The density of states near the Fermi level of crystals that contain copper and the search for a match

Among 12 crystals that contain copper, we look for one with a density of states near the Fermi level of 0.97 states/eV per atom, within 0.03 states/eV per atom. The density of states near the Fermi level is calculated for one candidate at a time with PBEsol in VASP. Here is the volume per atom for each candidate, as found in earlier calculations.

| candidate | volume per atom (Å³) |
|---|---|
| TiNi2Cu (Heusler) | 11.752 |
| In2CoCu (Heusler) | 15.339 |
| CoNiCu2 (R-3m) | 10.825 |
| Cu4SbAs (P4mm) | 14.820 |
| CaCu4As2 (R-3m) | 15.513 |
| AlCuTe2 (R3m) | 26.998 |
| LiInCuAu (F-43m) | 15.173 |
| Cu2AgRh (Pmm2) | 13.448 |
| Cu3P (P-3m1) | 12.305 |
| InCuAu (P6_3/mmc) | 16.463 |
| Cu3Sn (Fm-3m) | 13.892 |
| NiCuAgSn (Pmn2_1) | 14.816 |

The choice of candidates is guided by what earlier results show for crystals that contain copper: a larger volume per atom usually comes with a lower density of states near the Fermi level.

The first candidate is In2CoCu, whose density of states near the Fermi level comes out at 0.59 states/eV per atom. This is too low, so the next candidate should have a smaller volume per atom: TiNi2Cu, with 11.752 Å³. It gives 0.92 states/eV per atom. Joining the last two results with a straight line points to a volume per atom near 11.209 Å³. The closest remaining candidate is CoNiCu2, at 10.825 Å³, which yields 0.95 states/eV per atom. This result is within the tolerance, and so this crystal is the answer to the search.